Finding a given change in volume per atom among niobium-doped crystals that contain nitrogen

Calculations with r2SCAN in VASP 6.6.1 are used, one candidate at a time, to find which of 11 niobium-doped crystals that contain nitrogen reaches a change in volume per atom of 1.56 %, allowing 0.09 %.

Earlier calculations have already provided the distance to the site's neighbours of every candidate, summarised in the table that follows.

| candidate | crystal structure | defect | mean distance to neighbours (Å) |
|---|---|---|---|
| ZrTiCN | P4/mmm | Nb-doped, cell of 32 atoms | 2.280 |
| AlN | wurtzite | Nb-doped, cell of 48 atoms | 2.099 |
| Hf4C3N | Pm-3m | Nb-doped, cell of 32 atoms | 2.273 |
| Zr5TiN6 | Pmmm | Nb-doped, cell of 24 atoms | 2.254 |
| HfTi2CN2 | P3m1 | Nb-doped, cell of 24 atoms | 2.228 |
| ZrHfTiN3 | P3m1 | Nb-doped, cell of 24 atoms | 2.235 |
| Hf2TiCN2 | P-3m1 | Nb-doped, cell of 24 atoms | 2.256 |
| HfTi3C2N2 | Pm | Nb-doped, cell of 32 atoms | 2.184 |
| Zr3HfN4 | Pm-3m | Nb-doped, cell of 32 atoms | 2.346 |
| Si3Ge3N8 | C2 | Nb-doped, cell of 28 atoms | 1.998 |
| TaMoN2 | P-6m2 | Nb-doped, cell of 36 atoms | 2.223 |

Within niobium-doped crystals that contain nitrogen, previous results suggest that a larger distance to the site's neighbours usually comes with a smaller change in volume per atom, so the distance to the site's neighbours serves as a guide.

Starting with Nb-doped Si3Ge3N8, the calculation gives 2.60 %. To bring the result down, a crystal with a larger distance to the site's neighbours is needed, and Nb-doped AlN, with a distance to the site's neighbours of 2.099 Å, gives 1.53 %. This result lies within the tolerance, and the crystal is the one sought.